### Biaxial strain in the (001) plane needed for a given mean nearest-neighbour distance in ZrTiO4 (P2/c)

Goal: find the biaxial strain in the (001) plane at which the mean nearest-neighbour distance of ZrTiO4 (P2/c) reaches 1.926 Å, within 0.003 Å. Calculations with PBEsol in VASP. Runs are possible only at -2.4, -1.2, 0, +1.2 and +2.4 %.

Starting at 0 %: 1.947 Å. Current result: too high. Because stretching a crystal usually moves its atoms apart, -1.2 % is the setting to try next. The run gives 1.932 Å. Right direction, not far enough. Next run at -2.4 %: 1.918 Å. No setting meets the target. -2.4 % and -1.2 % are neighbours, and 1.926 Å lies between their results, but neither result is within tolerance. The closest is -1.2 % at 1.932 Å. A straight line between the two results reaches 1.926 Å at about -1.7 %.

All runs described above are listed below in the order they were made.

| strain (%) | mean nearest-neighbour distance (Å) |
|---|---|
| 0 | 1.947 |
| -1.2 | 1.932 |
| -2.4 | 1.918 |